This page tracks a search through 10 crystals that contain phosphorus for a band gap of 1.417 eV within 0.070 eV, with each candidate calculated separately in GPAW at the SCAN level. The geometries were taken from an earlier relaxation with PBEsol. We already have the mean atomic mass for all candidates, and it is listed here.

```
candidate               mean atomic mass (u)
In3SbAsP (P3m1)                           95
LaOs4P12 (Im-3)                           75
Sc3AlGa4P8 (Fmm2)                         43
Ga4SbAs2P (P1)                            73
ScAlGa2P4 (I2_12_12_1)                    42
GaP (zinc blende)                         50
Li2AuP (P6_3/mmc)                         60
Ga3In3As4P2 (Cm)                          76
NaSnP (P6_3mc)                            58
Al2BAs2P (P3m1)                           41
```

The choice is guided by a pattern seen in earlier results for crystals that contain phosphorus: a higher mean atomic mass mostly comes with a smaller band gap.

The first candidate is ScAlGa2P4, and its band gap comes out as 1.672 eV. That is too high, so a crystal with a higher mean atomic mass is next: Sc3AlGa4P8, whose mean atomic mass is 43 u. It gives 1.415 eV. That matches the target of 1.417 eV closely enough, and this crystal is the one the search was after.